The density of MnZnAlCu (P4mm) is to reach 7.281 g/cm³, within 0.030 g/cm³, by a suitable choice of pressure. Calculations with PBE in SIESTA find it. We may compute the crystal at 0, 4, 8 and 12 GPa and at no other setting.

At 0 GPa, the first run gives 6.694 g/cm³.

With the value too low and given that pressure raises the density, the search moves to 8 GPa. Result: 7.100 g/cm³.

A straight line through the last two runs reaches the target at about 11.6 GPa. The nearest available setting is 12 GPa, which gives 7.261 g/cm³.

This is within the tolerance, and the search stops here, after three runs.